We seek the share of Sn replaced by Si at which Sn4Se7S (C2) attains a mean nearest-neighbour distance of 2.25 Å to within 0.01 Å, determining it through PET-MAD-S 1.6 calculations in UPET. It should be kept in mind that the available settings are limited to 0, 25, 50, 75 and 100 %.

The opening run is made at 0 % and returns 2.51 Å. A value that is too high at the very end of the range leaves only the settings on one side to be tried, and the search accordingly moved to 25 %, where the result was 2.40 Å.

A straight line through the last two runs reaches the target at about 59 %, and the nearest available setting, 50 %, gives 2.29 Å. Since the change so far is in the right sense but too small, the calculation is repeated further along at 100 % and yields 2.25 Å. The result is therefore close enough to the target, and the search concluded after four runs.